The task: find, among 12 crystals that contain gallium, a crystal whose minimum direct gap is 1.85 eV, within 0.10 eV. Each candidate gets its own HSE03 calculation in the unnamed code. Before these calculations, we relax the crystal structures with LDA.

Below we list the mean atomic mass of the candidates, known beforehand.

| candidate | structure | mean atomic mass (u) |
|---|---|---|
| Ga2O3 | R-3c | 37.5 |
| ScGa2N3 | P3m1 | 37.7 |
| Y3GaInN5 | R3m | 52.1 |
| Lu3GaInN5 | R3m | 77.9 |
| Al3GaInN5 | R3m | 33.6 |
| GaAlSb2 | P-4m2 | 85.1 |
| GaAlP2 | P-4m2 | 39.7 |
| Ga2InN3 | P3m1 | 49.4 |
| AlGa2N3 | P6_3mc | 34.7 |
| GaAlAs2 | P-4m2 | 61.6 |
| Ga2BiN3 | P3m1 | 65.1 |
| Sc3GaInN5 | R3m | 38.9 |

Earlier results for crystals that contain gallium show that those with a higher mean atomic mass mostly have a smaller minimum direct gap. We use this to guide the choice.

We start with Y3GaInN5, whose minimum direct gap comes out at 2.38 eV. That is too high, so we turn to a crystal with a higher mean atomic mass: Ga2BiN3, with 65.1 u. It gives 0.32 eV. We need a higher value, so we choose GaAlAs2, with a lower mean atomic mass of 61.6 u. Its result is 1.90 eV. That value matches the target, 1.85 eV, and the search ends after three runs.